This search looked for the pressure at which Hf2WSiO8 (Pm) had a lattice parameter b of 2.9676 Å, within 0.0008 Å. All runs used PET-OMAD-S in UPET. The available settings were 0, 1.5, 3 and 4.5 GPa, and no runs were made at other values.

We started at 4.5 GPa, which gave 2.9624 Å.

Because pressure usually shortens the lattice parameters, a value that was too low pointed towards 3 GPa. The run at 3 GPa gave 2.9677 Å.

That result was close enough to 2.9676 Å, so the search stopped after two runs.